Screening chromium-doped crystals that contain copper for a target change in volume per atom

I want to find, among 8 chromium-doped crystals that contain copper, one with a change in volume per atom of 1.32 %, within 0.04 %. I compute the candidates one after another with r2SCAN in the unnamed plane-wave code. From earlier calculations I already have the distance to the site's neighbours for every candidate:

| candidate | crystal structure | defect | mean distance to neighbours (Å) |
|---|---|---|---|
| CuSbS2 | Pnma | Cr-doped, cell of 32 atoms | 2.403 |
| Cu2ZnSnS4 | I-42m | Cr-doped, cell of 40 atoms | 2.380 |
| MgCu2O3 | Pmmn | Cr-doped, cell of 48 atoms | 1.974 |
| CoCu2SnS4 | I-42m | Cr-doped, cell of 32 atoms | 2.367 |
| GaCuSe2 | I-42d | Cr-doped, cell of 32 atoms | 2.528 |
| Cu | fcc | Cr-doped, cell of 27 atoms | 2.561 |
| SrCuO2 | P4/mmm | Cr-doped, cell of 32 atoms | 1.964 |
| CuInS2 | I-42d | Cr-doped, cell of 40 atoms | 2.436 |

Among chromium-doped crystals that contain copper, a larger distance to the site's neighbours has mostly gone with a larger change in volume per atom in earlier results. I let this guide my choice.

Run 1: Cr-doped MgCu2O3, with a change in volume per atom of −0.36 %.

The last value is too low. I continue with Cr-doped Cu, whose distance to the site's neighbours of 2.561 Å is larger, and get 1.34 %.

This is the crystal sought. The search is complete.